Screening of crystals that contain ruthenium for a target mean nearest-neighbour distance

Among 8 crystals that contain ruthenium, a crystal with a mean nearest-neighbour distance of 2.668 Å ± 0.020 Å is sought. Candidates are calculated one by one with SevenNet-l3i5 in SevenNet. Each candidate is listed with its mean atomic mass, which is already known.

```json
[
  {"candidate": "Ru2SiAs", "structure": "Heusler", "mean atomic mass (u)": 76},
  {"candidate": "Cu6PdRuN2", "structure": "P4/mmm", "mean atomic mass (u)": 62},
  {"candidate": "BaRu2PbO6", "structure": "I-42m", "mean atomic mass (u)": 64},
  {"candidate": "Ni3RuSi3Ge", "structure": "R3", "mean atomic mass (u)": 54},
  {"candidate": "TiTaRu2", "structure": "Heusler", "mean atomic mass (u)": 108},
  {"candidate": "RhRu11", "structure": "Pmm2", "mean atomic mass (u)": 101},
  {"candidate": "ZrRuN2", "structure": "R-3m", "mean atomic mass (u)": 55},
  {"candidate": "AlRuBi2O6", "structure": "R-3", "mean atomic mass (u)": 64}
]
```

For crystals that contain ruthenium, earlier results indicate that the mean nearest-neighbour distance is mostly larger when the mean atomic mass is higher. This is used to select candidates.

The first candidate is Ni3RuSi3Ge. Its mean nearest-neighbour distance comes out as 2.356 Å. Below target, so the next choice is Ru2SiAs, with a higher mean atomic mass of 76 u. It yields 2.598 Å. Too low. Moving to a higher mean atomic mass, RhRu11 (101 u) is calculated next and gives 2.659 Å. This is within the tolerance of the target, so this crystal is the one sought.